Searching crystals of three elements for a wanted effective electron mass

This search goes through 13 crystals of three elements to find an effective electron mass of 0.083 mₑ, within 0.020 mₑ. We calculate the effective electron mass with LDA in GPAW 26.7.0 for one crystal at a time. PBEsol provides the relaxed crystal structures that these calculations start from. We know the band gap of each candidate from earlier calculations, and the table shows these values.

| candidate | structure | band gap (eV) |
|---|---|---|
| BeTeO4 | I-4 | 2.70 |
| ZrSi5N8 | I-4 | 3.25 |
| RbInTe2 | I4/mcm | 0.94 |
| Si3GeO8 | P2/m | 3.80 |
| AlGa3O6 | Cm | 2.65 |
| Hf3SnO8 | I-42m | 3.60 |
| AgHF2 | R-3m | 1.23 |
| ZnSnO2 | Cm | 1.20 |
| Ga2HgSe4 | I-4 | 0.86 |
| ZrSnO3 | P4mm | 1.29 |
| MgZn4Se5 | R3m | 1.24 |
| Sc3InO6 | Cm | 3.48 |
| Cs2TeCl6 | Fm-3m | 2.48 |

To choose among the candidates, the search uses what earlier results show for crystals of three elements, namely that a larger band gap mostly comes with a larger effective electron mass.

A first calculation for AlGa3O6 yields 0.275 mₑ. This is too high, so the next candidate has a smaller band gap: ZrSnO3, with 1.29 eV. It gives 0.341 mₑ. Against the rule of thumb, ZrSnO3 takes us further from the target. The band gap does not decide the outcome alone. Since the value is too high, we choose Ga2HgSe4, with a smaller band gap of 0.86 eV. The calculation gives 0.095 mₑ. This value meets the target of 0.083 mₑ, so the search has found its crystal.